# Locating a crystal with a set density among crystals of two elements

Calculations with LDA in SIESTA are made for one candidate at a time to find which of 11 crystals of two elements has a density of 8.454 g/cm³ to within 0.400 g/cm³.

The mean atomic mass is already known for all candidates and is listed as follows.

| candidate | structure | mean atomic mass (u) |
|---|---|---|
| AlIn3 | I4/mmm | 93 |
| CoO | P4_2/mmc | 37 |
| Mg3In | Cu3Au type | 47 |
| Ag3Sn | P-6m2 | 111 |
| Ti2C | Fd-3m | 36 |
| ZrTe2 | CdI2 type | 115 |
| VPt | Pmma | 123 |
| MgBr2 | CdI2 type | 61 |
| NiRu | R-3m | 80 |
| CdAg7 | Cmmm | 108 |
| Ta3In | P4/mmm | 164 |

Among crystals of two elements, a higher mean atomic mass has mostly gone with a higher density in earlier results, and the search uses this to choose the next candidate.

First candidate: Ta3In. Calculated density: 15.221 g/cm³. Above target. The next candidate, AlIn3, has a lower mean atomic mass of 93 u and returns 6.716 g/cm³. By a linear estimate the target corresponds to a mean atomic mass of about 108 u. The nearest remaining candidate, CdAg7 (108 u), gives 10.909 g/cm³. Search closed without a match. From the results so far and the rule guiding the search, the wanted crystal should have a mean atomic mass between 93 u and 108 u, yet none of the untried candidates falls in that range. The closest result was that of AlIn3, at 6.716 g/cm³.